Which of these 10 crystals of three elements reaches a maximum zone-centre phonon frequency without LO shift of 532.77 cm⁻¹, to within 20.00 cm⁻¹? To find out, we run PBE calculations in the unnamed plane-wave code, one crystal after another. From earlier calculations, the volume per atom of every candidate is already known:

<table>
<tr><th>candidate</th><th>structure</th><th>volume per atom (Å³)</th></tr>
<tr><td>Au2PbP2</td><td>Cmcm</td><td>21.67</td></tr>
<tr><td>TaZn2Ru</td><td>Heusler</td><td>14.64</td></tr>
<tr><td>CuAu3Sn4</td><td>P-3m1</td><td>22.64</td></tr>
<tr><td>HfSnO4</td><td>I4_1md</td><td>12.76</td></tr>
<tr><td>Cd3TeS2</td><td>P-3m1</td><td>23.28</td></tr>
<tr><td>GaInSe3</td><td>R-3</td><td>24.47</td></tr>
<tr><td>Ti5Nb2N7</td><td>C2/m</td><td>9.94</td></tr>
<tr><td>Zr2HfO6</td><td>P-3m1</td><td>11.12</td></tr>
<tr><td>La4BiSb</td><td>I4mm</td><td>33.72</td></tr>
<tr><td>ZrHfN</td><td>Pmn2_1</td><td>15.89</td></tr>
</table>

In earlier results for crystals of three elements, the maximum zone-centre phonon frequency without LO shift was mostly lower where the volume per atom was larger. We use that to pick the next candidate.

To begin, we calculate Ti5Nb2N7 and obtain 589.08 cm⁻¹. Too high, so we pick a candidate with a larger volume per atom. Zr2HfO6 has 11.12 Å³ and gives 595.12 cm⁻¹. This did not go as the rule of thumb suggested: Zr2HfO6 took us further from the target, so there is more to it than the volume per atom. We need to come down, so we try HfSnO4, whose volume per atom of 12.76 Å³ is larger. The calculation gives 746.26 cm⁻¹. For HfSnO4, the value went the wrong way despite the rule of thumb. The volume per atom does not tell the whole story. We need to come down, so we try CuAu3Sn4, whose volume per atom of 22.64 Å³ is larger. The calculation gives 196.95 cm⁻¹. A linear estimate from the last two results points to a volume per atom of roughly 16.60 Å³. We take ZrHfN, at 15.89 Å³ the nearest one left, and obtain 537.21 cm⁻¹. The calculation for ZrHfN gives 537.21 cm⁻¹, so the target is met. In all, five runs were needed.